Goal: find which of 10 crystals that contain aluminium has an effective electron mass of 0.38 mₑ, within 0.01 mₑ. The effective electron mass is calculated for one candidate at a time with PBEsol in GPAW 26.7.0.

Each candidate and its band gap, computed earlier:

\begin{tabular}{lrr}
\hline
candidate & structure & band gap (eV) \\
\hline
LuAlO3 & R3c & 5.1 \\
Al2S3 & R-3c & 2.4 \\
Al3InSn2O8 & Cm & 1.2 \\
Al4In8SbAsP10 & Cm & 0.7 \\
AlGaTeSeS & Cc & 1.8 \\
Al2GaInS6 & R3 & 1.6 \\
MgZn2Al2Si3N8 & Pm & 2.1 \\
Al3In3As5P & Cm & 0.7 \\
Al4SbAsP2 & Amm2 & 0.4 \\
CaAl2SnO6 & R32 & 1.2 \\
\hline
\end{tabular}

In crystals that contain aluminium, band gap is a useful guide, since earlier results mostly pair a larger band gap with a larger effective electron mass. First candidate: Al4In8SbAsP10, with an effective electron mass of 0.09 mₑ. Since the value is too low, LuAlO3 is tried next for its larger band gap of 5.1 eV. It gives 0.38 mₑ. Close enough to 0.38 mₑ, so this crystal is the one looked for.